### Progress on adjusting pressure to bring the maximum zone-centre phonon frequency without LO shift of Ce3Ga (Cu3Au type) to a target value

For Ce3Ga (Cu3Au type), the task is to tune the pressure until the maximum zone-centre phonon frequency without LO shift is 151.6 cm⁻¹, within 0.4 cm⁻¹. Each setting is calculated with LDA in VASP. We can run the calculation at 0, 0.5, 1, 1.5 and 2 GPa, but not at settings between these values.

Our first calculation was done at 0 GPa. It gives 145.3 cm⁻¹.
The first run already used the setting at the end of the range, and its value came out too low. Only settings on one side remain, so the next run used 1 GPa, which gave 149.6 cm⁻¹.
Taking a straight line through the last two runs, we expect the target near 1.47 GPa. The run at 1.5 GPa, the nearest setting available, gives 151.7 cm⁻¹.
The value is within the tolerance, and we stopped the search at this point, after three runs in total.